Adjusting the biaxial strain in the (110) plane to set the strain normal to the plane of TaNbC2 (P4/mmm)

Using SevenNet-l3i5 in SevenNet, we look for the biaxial strain in the (110) plane that gives TaNbC2 (P4/mmm) a strain normal to the plane of 0.297 %, within 0.060 %. Only a discrete set of settings can be examined here, namely -1.5, -0.75, +0.75 and +1.5 %.

The search starts at +1.5 %, where the calculation gives −0.597 %. It helps here to recall that a crystal that is stretched in a plane usually gets thinner across it. The value obtained so far is too low, so the next run uses −0.75 %, on the side this indicates, and yields 0.327 %. With this result inside the tolerance, the search is complete. It took two runs.